Runs with HSE06@PBE in GPAW are used to find the biaxial strain in the (0001) plane that brings the band gap of AlBPN (P-6m2) to 1.27 eV, within 0.01 eV. The crystal structures come from an earlier relaxation with PBE+D3(BJ). Calculations are available only at -0.75, 0, +0.75 and +1.5 %.

The first result, at 0 %, is 1.20 eV. A second run is needed to find the direction, as the value is too low. At +1.5 % it gives 1.27 eV. This meets the target of 1.27 eV within the tolerance after two runs.